For 15 films with (11-20) faces, the question is which one reaches a surface energy of 0.721 J/m² within 0.080 J/m². One candidate after another is calculated with PET-MAD-S 1.6, using UPET. Known from earlier calculations, the mean nearest-neighbour distance of the candidates is as follows.

| candidate | crystal structure | film | mean nearest-neighbour distance (Å) |
|---|---|---|---|
| Mg2Zn3S5(11-20) | R3m | 5.8 Å | 2.31 |
| CaCuP(11-20) | P6_3/mmc | 8.1 Å | 2.44 |
| Ga3Sb2As(11-20) | P3m1 | 4.3 Å | 2.52 |
| Ti2C(11-20) | R-3m | 7.6 Å | 2.06 |
| Al2CS(11-20) | R3m | 8.6 Å | 2.00 |
| Hg2TeSe(11-20) | P3m1 | 4.6 Å | 2.63 |
| TaSiC2(11-20) | R3m | 6.4 Å | 1.88 |
| AlIn2SbP2(11-20) | P-3m1 | 5.7 Å | 2.61 |
| W2MoN3(11-20) | P-6m2 | 7.1 Å | 2.11 |
| ZnCdHgS3(11-20) | P3m1 | 6.1 Å | 2.38 |
| Sc3InN4(11-20) | R-3m | 6.5 Å | 2.08 |
| Al6Ag(11-20) | R-3 | 7.5 Å | 2.73 |
| SrHfB2C2(11-20) | P-3m1 | 7.4 Å | 1.97 |
| AlInAs2(11-20) | R3m | 8.4 Å | 2.48 |
| YSi2(11-20) | P6/mmm | 10.2 Å | 2.57 |

Previous results show a trend within films with (11-20) faces: a larger mean nearest-neighbour distance mostly goes with a lower surface energy. The search uses this to choose.

The search starts with W2MoN3(11-20), whose surface energy is found to be 2.073 J/m². Too high a result leads to Ga3Sb2As(11-20), a candidate with a larger mean nearest-neighbour distance (2.52 Å). The calculation gives 0.472 J/m². The value is below the target. Moving to a smaller mean nearest-neighbour distance, the search turns to CaCuP(11-20) (2.44 Å), which gives 1.262 J/m². Joining the last two results by a straight line gives a mean nearest-neighbour distance of roughly 2.49 Å for the target. With a mean nearest-neighbour distance of 2.48 Å, AlInAs2(11-20) is the closest of those left, and its result is 0.652 J/m². That crystal meets the target of 0.721 J/m², and the search stops here.